Task: find the pressure at which the lattice parameter a of InNi2Bi (P4mm) reaches 3.510 Å, within 0.008 Å. We answer this with r2SCAN calculations in the unnamed plane-wave code. You can run the calculation at 0, 4, 8, 12 and 16 GPa, but at no other setting.

The first run is at 0 GPa. It gives 3.642 Å.
The current value is too high. Because pressure usually shortens the lattice parameters, the next setting is 8 GPa. This run gives 3.546 Å.
A linear estimate from the last two runs gives about 11.0 GPa. The nearest setting available is 12 GPa. There we get 3.508 Å.
This is within the tolerance, so the search ends.